Among 15 crystals that contain ruthenium, I want the one whose density of states near the Fermi level comes to 0.493 states/eV per atom within 0.030 states/eV per atom. The density of states near the Fermi level is calculated with PBEsol in the unnamed code, candidate by candidate. Table of mean nearest-neighbour distance for the candidates, taken from earlier calculations:

| candidate | mean nearest-neighbour distance (Å) |
|---|---|
| AlRu2Mo (P4/mmm) | 2.62 |
| Ir3Ru4 (R-3m) | 2.67 |
| Ti2Ru3W (P4/mmm) | 2.62 |
| NiRu5 (P-6m2) | 2.58 |
| Sr2TiRuO6 (I4/m) | 2.08 |
| ZrNb2Ru2N5 (Imm2) | 2.14 |
| RuB2 (P6_3/mmc) | 1.96 |
| LaRu2 (P6/mmm) | 2.68 |
| Ta3Ru2W (P4/mmm) | 2.72 |
| V3Ru (Cmcm) | 2.53 |
| RhRu (R-3m) | 2.66 |
| RuWN (R3m) | 2.14 |
| Cu2Ru (I4/mmm) | 2.53 |
| LaRuC (P4/nmm) | 2.40 |
| TaAlRhRu (P4mm) | 2.61 |

Among crystals that contain ruthenium, a larger mean nearest-neighbour distance has mostly gone with a higher density of states near the Fermi level in earlier results, so I let the mean nearest-neighbour distance guide my choice. I begin with Ta3Ru2W and get 0.648 states/eV per atom. Since the value is too high, I pick NiRu5, whose mean nearest-neighbour distance is smaller at 2.58 Å. Result: 0.967 states/eV per atom. For NiRu5 the value went the wrong way despite its mean nearest-neighbour distance, so the rule of thumb does not hold every time. The search continues. Since the value is too high, I pick Sr2TiRuO6, whose mean nearest-neighbour distance is smaller at 2.08 Å. Result: 0.279 states/eV per atom. Too low, so next a crystal with a larger mean nearest-neighbour distance: LaRuC, at 2.40 Å. It gives 0.941 states/eV per atom. Too high, so next a crystal with a smaller mean nearest-neighbour distance: ZrNb2Ru2N5, at 2.14 Å. It gives 0.499 states/eV per atom. This crystal meets the target of 0.493 states/eV per atom, and the search is over.